Picking one of the crystals that contain ruthenium by its maximum zone-centre phonon frequency without LO shift

The search runs over 11 crystals that contain ruthenium. The target maximum zone-centre phonon frequency without LO shift is 257 cm⁻¹, within 20 cm⁻¹. One candidate at a time gets a PET-MAD-S 1.6 calculation in UPET. Before any run, we have the mean atomic mass of each candidate. It is listed below.

| candidate | structure | mean atomic mass (u) |
|---|---|---|
| LaPdRuSn2 | I-4m2 | 117 |
| Zr2NbRuN4 | Cmmm | 54 |
| Ta2NbRu3 | P4/mmm | 126 |
| Hf4RuN5 | I4/mmm | 89 |
| Ru3WO8 | Pmmm | 51 |
| Ru3Mo5 | C2/m | 98 |
| NbRuN2 | P-3m1 | 55 |
| AgRu5WMo | Amm2 | 112 |
| InRu2W | Heusler | 125 |
| Ti2RuWO8 | Cm | 42 |
| Ru2W | cubic Laves | 129 |

Among crystals that contain ruthenium, earlier results link the two properties. A higher mean atomic mass mostly comes with a lower maximum zone-centre phonon frequency without LO shift. That guides the next choice.

We start with NbRuN2. The result is 640 cm⁻¹.

Above target. We go to AgRu5WMo, with its higher mean atomic mass of 112 u, and get 249 cm⁻¹.

This meets 257 cm⁻¹ within the tolerance. So the search has found its crystal.